# Tuning the mean nearest-neighbour distance of CsPbCl3 (cubic perovskite) by means of the biaxial strain in the (001) plane

For CsPbCl3 (cubic perovskite), we look for the biaxial strain in the (001) plane giving a mean nearest-neighbour distance of 3.032 Å, accepting results within 0.003 Å. The calculations use SCAN in VASP. The workflow supports runs at the following settings only: -3, -2, -1 and 0 %.

A first calculation at 0 % returns 3.057 Å.

Because stretching a crystal usually moves its atoms apart and the current value is too high, the workflow selects -1 % as the next setting. It returns 3.033 Å.

This meets the target of 3.032 Å within the tolerance, which concludes the search.